**Determination of the shear strain between [100] and [001] that gives TaSi2 (Fddd) the required mean nearest-neighbour distance**

This section describes a search for the shear strain between [100] and [001] that brings the mean nearest-neighbour distance of TaSi2 (Fddd) to 2.5260 Å, within 0.0006 Å. All runs use r2SCAN in the unnamed code. Runs can be carried out at 0, +2.25, +4.5 and +6.75 % only.

The first run, at 0 %, gives 2.5322 Å. At the extreme setting used first, the computed value is too high. The remaining settings lie on a single side, and +4.5 % is taken next. It gives 2.5248 Å. Since the results at 0 % and +4.5 % bracket the target, a run at the intermediate setting +2.25 % follows, yielding 2.5278 Å. The target of 2.5260 Å lies between the results for +2.25 % and +4.5 %, which are neighbouring settings, but neither result is within the tolerance. The closer of the two is +4.5 %, with 2.5248 Å. Linear interpolation between the two results places the target at about +3.6 %.